The question is what biaxial strain in the (001) plane brings the strain normal to the plane of AlGa5P2N4 (Cm) to 0.821 %, give or take 0.200 %. It is settled by MACE-MPA-0 calculations in MACE. No setting other than -2, -1, +1 and +2 % can be run.

The search begins at -2 %, which gives 1.719 %. The value so far is too high. Since a crystal that is stretched in a plane usually gets thinner across it, the next setting is +1 %, on the side this points to. It gives -0.810 %.

Drawing a straight line through the last two results puts the target near -0.9 %. At -1 %, the nearest available, the value is 0.848 %. This lies close enough to the target of 0.821 %, and the search stops after three runs.